Formation energy among crystals of four elements

Here the candidates are 14 crystals of four elements, and the target is a formation energy of -1.980 eV/atom within 0.100 eV/atom. We compute it with PBE in VASP for one crystal at a time.

The following table gives the known mean atomic mass of each candidate.

<table>
<tr><th>candidate</th><th>structure</th><th>mean atomic mass (u)</th></tr>
<tr><td>Mn3NiSb3As5</td><td>Pm</td><td>80</td></tr>
<tr><td>Sr2TiPbO6</td><td>Amm2</td><td>53</td></tr>
<tr><td>Ca4Mn2In2O11</td><td>P4/mmm</td><td>36</td></tr>
<tr><td>ZrWPBr</td><td>Pmm2</td><td>96</td></tr>
<tr><td>Ti2AlIn3O9</td><td>P-3m1</td><td>41</td></tr>
<tr><td>Ge2Sn2TeO</td><td>P4mm</td><td>88</td></tr>
<tr><td>V4Co3Ni5Sn4</td><td>P-43m</td><td>72</td></tr>
<tr><td>CdCu2SiTe4</td><td>I-42m</td><td>97</td></tr>
<tr><td>ZnHgTeSe</td><td>Pmm2</td><td>118</td></tr>
<tr><td>LuYSc2O6</td><td>P4/mmm</td><td>45</td></tr>
<tr><td>Hf2TiSnO8</td><td>P2</td><td>54</td></tr>
<tr><td>MgCuPCl</td><td>Pmm2</td><td>39</td></tr>
<tr><td>K2LiAlF6</td><td>Fm-3m</td><td>23</td></tr>
<tr><td>Hf3CrCo5Ni3</td><td>R3m</td><td>88</td></tr>
</table>

Earlier results for crystals of four elements show that those with a higher mean atomic mass mostly have a higher formation energy. We use this to decide which candidate to try next. The first candidate is MgCuPCl, and its formation energy comes out as -0.539 eV/atom. That is too high, so the next candidate has a lower mean atomic mass: K2LiAlF6, with 23 u. It gives -3.208 eV/atom. A straight line through the last two results puts the target at a mean atomic mass of about 30 u. Of the crystals left, Ca4Mn2In2O11 comes nearest (36 u), and it gives -2.007 eV/atom. That makes it the crystal we set out to find.